Finding the strain along [010] under uniaxial stress that gives CdSnO3 (C2/m) a target density

Aim: find the strain along [010] under uniaxial stress at which CdSnO3 (C2/m) has a density of 6.79 g/cm³, within 0.01 g/cm³, using r2SCAN in VASP 6.6.1. Calculations can be done at -2.4, -1.2, 0, +1.2 and +2.4 % and at no other settings.

First run at 0 %: 6.77 g/cm³. Because stretching a crystal usually lowers its density, a value that is too low points to −2.4 % as the next setting. It gives 6.83 g/cm³. A straight line through the two latest runs hits the target at about −0.8 %. At −1.2 %, the nearest available setting, the result is 6.80 g/cm³. The result is within tolerance, which ends the search after three runs.